Choosing the pressure for a set volume per atom in CoNi4Si10 (I4/m)

Wanted is the pressure at which the volume per atom of CoNi4Si10 (I4/m) comes to 12.253 Å³, give or take 0.060 Å³. The answer comes from calculations with r2SCAN in VASP 6.6.1. Runs are possible only at 0, 2.5, 5 and 10 GPa.

The search begins at 0 GPa, which gives 12.763 Å³. So far the value is too high. It is known that pressure lowers the volume per atom. This points to 2.5 GPa as the next setting. The result is 12.586 Å³. A straight line through the last two runs reaches the target near 7.2 GPa. The nearest available setting is 5 GPa, which gives 12.424 Å³. A linear estimate from the last two runs puts the target at about 7.6 GPa. The closest setting on offer is 10 GPa. It gives 12.134 Å³. The settings 5 GPa and 10 GPa are neighbours. The target 12.253 Å³ lies between their results. Neither result is within the tolerance. The closest is 10 GPa, with 12.134 Å³. A straight line between the two results reaches 12.253 Å³ at about 7.9 GPa.